Using MACE and MACE-MPA-0+D3(BJ), the shear modulus of 16 crystals that contain aluminium is calculated candidate by candidate until one reaches 66 GPa within 4 GPa. Earlier calculations give the following values of formation energy for the candidates.

| candidate | formation energy (eV/atom) |
|---|---|
| YAlN2 (P3m1) | -1.35 |
| Sc2AlGa2N5 (C2/m) | -1.14 |
| Al6GaP7 (R3m) | -0.56 |
| NaAl2AgSe4 (I-4) | -0.81 |
| Al2Ga5InSb2P6 (Pm) | -0.28 |
| AlIn3Bi4 (P3m1) | 0.12 |
| SrZrAl2O6 (P4/mmm) | -3.16 |
| Al3In3Sb5As (Pmm2) | -0.09 |
| LuScAl2O6 (R3) | -3.53 |
| Al3InO6 (Cm) | -2.62 |
| AlGa2In3N6 (P1) | -0.48 |
| Y2AlGa2N5 (R-3m) | -0.96 |
| LiMg2AlSe4 (I-42m) | -1.18 |
| Al5GaN6 (R32) | -1.26 |
| LaScAl2O6 (P-3m1) | -3.33 |
| Zn2AlGaIn2O8 (R3m) | -2.04 |

Here we rely on earlier results for crystals that contain aluminium, in which a higher formation energy mostly goes together with a lower shear modulus.

For AlIn3Bi4, the first candidate, the result is 9 GPa.

To bring the value up, the next candidate has a lower formation energy: YAlN2 (-1.35 eV/atom). It returns 38 GPa.

A straight line through the last two results puts the target at a formation energy of about -2.77 eV/atom. Of the remaining candidates, Al3InO6 (-2.62 eV/atom) comes nearest and gives 48 GPa.

Too low, then. Next is LaScAl2O6, whose formation energy of -3.33 eV/atom is lower, and it yields 63 GPa.

Since this crystal meets the target, the search is complete after four runs.